Goal: find, among 13 crystals of space group R3m, a crystal whose maximum zone-centre phonon frequency without LO shift is within 20 cm⁻¹ of 339 cm⁻¹. The maximum zone-centre phonon frequency without LO shift of each candidate is calculated separately with PBEsol in Quantum ESPRESSO 7.5.

For each candidate, the mean nearest-neighbour distance is known from earlier calculations:

| candidate | mean nearest-neighbour distance (Å) |
|---|---|
| Pb2ClF3 | 2.52 |
| SrCaNF | 2.49 |
| Al5As4P | 2.43 |
| MgGeN2 | 1.88 |
| ScZnInO4 | 2.03 |
| ScAl2GaN4 | 2.08 |
| CdHgTeS | 2.60 |
| Ba2AuN | 2.89 |
| KLaBrN | 2.77 |
| ZnAlInO4 | 1.97 |
| AlBP2 | 2.08 |
| GaInN2 | 1.99 |
| CdSiN2 | 1.83 |

For crystals of space group R3m, earlier results indicate that the maximum zone-centre phonon frequency without LO shift is mostly lower where the mean nearest-neighbour distance is larger. The choice of candidates follows this trend.

For ScAl2GaN4, the first candidate, the maximum zone-centre phonon frequency without LO shift comes out at 750 cm⁻¹.

Above target, so the search moves to KLaBrN, with a larger mean nearest-neighbour distance (2.77 Å), and obtains 370 cm⁻¹.

The last two results, on a straight line, place the target near a mean nearest-neighbour distance of 2.83 Å. We take Ba2AuN, the closest of the rest at 2.89 Å, and obtain 339 cm⁻¹.

The search therefore ends: this is the crystal sought.